For LaIr3 (R-3m), I searched for the pressure that sets its lattice parameter a to 5.2832 Å, within 0.0060 Å, using PBEsol in Quantum ESPRESSO. I could only run the calculations at 0, 4, 8, 12 and 16 GPa, so the answer has to come from those settings.

I began with 12 GPa, which gives 5.2523 Å.

So far the value was too low. It is well established that pressure usually shortens the lattice parameters, so the next setting to try was 8 GPa, and it gave 5.2808 Å. This is within the tolerance, so the search is over.